This search asks which of 14 crystals of three elements has a minimum optical phonon frequency of 137 cm⁻¹, within 4 cm⁻¹. We calculate the minimum optical phonon frequency with PET-OMat-S in UPET 0.3.1, one candidate at a time. The following table lists the bulk modulus for each candidate, taken from earlier calculations.

| candidate | structure | bulk modulus (GPa) |
|---|---|---|
| Mg3Ag2Se4 | P-43m | 47.22 |
| Co5CuPt2 | P3m1 | 187.56 |
| Co4NiPd3 | Amm2 | 175.46 |
| AlNi2Ge | Heusler | 150.13 |
| Co2CuPt | Pmmm | 184.36 |
| Fe3Co3Pt2 | P-4m2 | 159.65 |
| CoNi2B3 | Amm2 | 270.32 |
| AuPd5Sn2 | Amm2 | 138.14 |
| Nb6AlPt | P-4m2 | 166.09 |
| Al4GaAs5 | R3m | 65.36 |
| Sc4InN5 | R-3m | 186.49 |
| W2MoSi6 | C2/m | 211.01 |
| Ni3Cu5Pt2 | C2/m | 183.69 |
| MnCo6Ni5 | P3m1 | 161.08 |

The search draws on a trend from earlier results: crystals of three elements with a higher bulk modulus mostly have a higher minimum optical phonon frequency. For Sc4InN5, the first candidate, the calculation yields 94 cm⁻¹. That is too low, so the next candidate has a higher bulk modulus: CoNi2B3, at 270.32 GPa. It gives 135 cm⁻¹. This is the crystal the search looks for, so the search stops.